## Biaxial strain in the (0001) plane as a handle on the density of MoP (NiAs type)

At which biaxial strain in the (0001) plane does the density of MoP (NiAs type) come to 7.26 g/cm³, within 0.02 g/cm³? Calculations with PET-OMat-S in UPET 0.3.1 answer this. You may choose from -2, -1, 0, +1 and +2 %, and no other settings are possible.

The first run, at +1 %, gives 7.17 g/cm³. So far the result is too low, and it is known that stretching a crystal usually lowers its density. The search therefore continues with -1 % and obtains 7.33 g/cm³. Taking a straight line through the last two points, the target falls at about -0.1 %. Running at the nearest setting, 0 %, gives 7.26 g/cm³. Since this is within the tolerance, no further runs are needed. In total the search took three runs.